I looked for the pressure at which the maximum atomic spin moment of Mn3CdTe4 (P-3m1) hits 3.814 μB (tolerance 0.010 μB), using PBE in GPAW. Runs are only available at 0, 1.5, 3, 4.5 and 6 GPa.

A first run at 0 GPa gives 3.999 μB.

The value from the first run, at the edge of the available settings, is too high. That leaves one direction only, and 1.5 GPa gives 3.953 μB.

A linear estimate from the last two runs points to about 6.0 GPa, so I ran the nearest setting, 6 GPa: 3.769 μB.

A straight line through the last two runs reaches the target at about 4.9 GPa. The nearest available setting is 4.5 GPa, which gives 3.842 μB.

4.5 GPa and 6 GPa sit next to each other and their results straddle 3.814 μB, but both fall outside the tolerance. The nearer one is 4.5 GPa, at 3.842 μB. A linear estimate between them gives roughly 5.1 GPa.